Screening crystals of space group C2 for a given maximum zone-centre phonon frequency without LO shift

Which of the 10 crystals of space group C2 has a maximum zone-centre phonon frequency without LO shift of 644.64 cm⁻¹, to within 30.00 cm⁻¹? Calculations with PET-OMAD-S+D3(BJ) in UPET 0.3.1 answer this, taking one candidate at a time.

Earlier calculations give the following values of volume per atom for the candidates.

```
candidate,volume per atom (Å³)
In2CuAuTe2Se2,27.302
Al3InAs2N2,16.241
Hf3Si3N8,11.307
Zn2Cd2Te3Se,28.326
Ga2Cu2SeS3,18.431
Al2Cu2SeS3,18.240
In2Cu2SeS3,20.866
Zr3Si3N8,11.514
Al2In4B2Sb3As5,23.919
Al3InSb2As2,26.180
```

In earlier results for crystals of space group C2, the maximum zone-centre phonon frequency without LO shift mostly falls as the volume per atom rises: a larger volume per atom goes with a lower maximum zone-centre phonon frequency without LO shift. The candidates are chosen accordingly.

1. Calculation begins with Hf3Si3N8, which gives 948.73 cm⁻¹.
2. The result exceeds the target. The next candidate has a larger volume per atom: Al2Cu2SeS3 (18.240 Å³), giving 446.52 cm⁻¹.
3. From a straight line through the two latest results, the volume per atom sought is about 15.505 Å³, so Al3InAs2N2, whose volume per atom of 16.241 Å³ is nearest among those remaining, is calculated next. It gives 656.16 cm⁻¹.

With this result the crystal matches the target of 644.64 cm⁻¹ within the tolerance, and the search stops.